**Which thickness of a film with (110) faces gives GaP (zinc blende) the band gap we want**

Using PBE in VASP 6.6.1, we look for the thickness of a film with (110) faces at which GaP (zinc blende) reaches a band gap of 1.202 eV, allowing 0.010 eV either way. Only a fixed set of settings is available for runs, namely 3.9, 7.8, 11.7 and 15.6 Å.

At 7.8 Å, the first calculation gives 1.292 eV.

That is too high, and from one run we cannot tell which way to go, so the second run is at 15.6 Å. It gives 1.171 eV.

With 7.8 Å and 15.6 Å on either side of the target, 11.7 Å is the natural next step. It gives 1.202 eV.

The target of 1.202 eV is met within the tolerance, and the search ends here.